Target: an in-plane stress of 0.832 GPa for WMo3Te6Se2 (Pm), to within 0.200 GPa, by varying the biaxial strain in the (001) plane. Calculations were done with rev-vdW-DF2 in VASP. Calculations can only be run at the following settings: -1, -0.5, +0.5 and +1 %.

The run at -1 % comes out at -1.689 GPa.

The value so far is too low. Since more stretching needs more tensile stress, the next run uses +0.5 %, which gives 0.799 GPa. That falls within the tolerance, which ends the search after two runs.